**Search over strain along [100] under uniaxial stress for a target volume per atom in LaIn6 (P4/nbm)**

The aim here is to find the strain along [100] under uniaxial stress at which the volume per atom of LaIn6 (P4/nbm) reaches 26.693 Å³ within 0.040 Å³, using PBEsol calculations in VASP. Runs are available at -1.5, 0, +1.5 and +3 % and at no other settings, which means the setting in question can only be one of these.

Starting at 0 %, the calculation gives 26.419 Å³. It is known that stretching a crystal usually gives it more volume. With the current value too low, this pointed the search toward +1.5 %, and the run there gave 26.669 Å³. Since the value is within the tolerance, the search ends at this run, having used two runs in total.